Using PBE in VASP 6.6.1, I calculate the maximum atomic spin moment of 13 films that contain antimony one by one until one comes to 1.10 μB, within 0.20 μB.

The table below lists the mean nearest-neighbour distance of each candidate, taken from earlier calculations.

| candidate | crystal structure | film | mean nearest-neighbour distance (Å) |
|---|---|---|---|
| PrSbTe(100) | P4/nmm | 4.4 Å | 3.0336 |
| GdYSb2(11-20) | R-3m | 4.4 Å | 2.9854 |
| CoSbO4(100) | I-4m2 | 7.8 Å | 1.9152 |
| FeSb2(010) | Pnnm | 6.5 Å | 2.5535 |
| MnSb3P(110) | – | 8 Å, P at the surface | 2.4938 |
| MnSb4(110) | C2/m | 7.9 Å | 2.6980 |
| Fe2Sb3P(010) | – | 13 Å, P at the surface | 2.4095 |
| CrSb(10-10) | – | 10 Å, Sb at the surface | 2.7271 |
| FeSbO4(110) | I4_1md | 9.4 Å | 1.9169 |
| GdFe2Sb2(101) | I4/mmm | 3.8 Å | 2.6109 |
| CaFe2SbP(101) | – | 7 Å, Sb at the surface | 2.4058 |
| Fe3Sb4P2(010) | – | 10 Å, P at the surface | 2.3624 |
| Nd2SbO2(101) | I4/mmm | 3.8 Å | 2.4206 |

To pick candidates, I rely on what earlier results show for films that contain antimony: those with a larger mean nearest-neighbour distance mostly have a larger maximum atomic spin moment.

For CrSb(10-10), the first candidate, I get a maximum atomic spin moment of 3.13 μB.

I need a lower value, so I go to a crystal with a smaller mean nearest-neighbour distance. For Fe3Sb4P2(010), with 2.3624 Å, I get 1.00 μB.

This is the crystal I was after, which ends the search.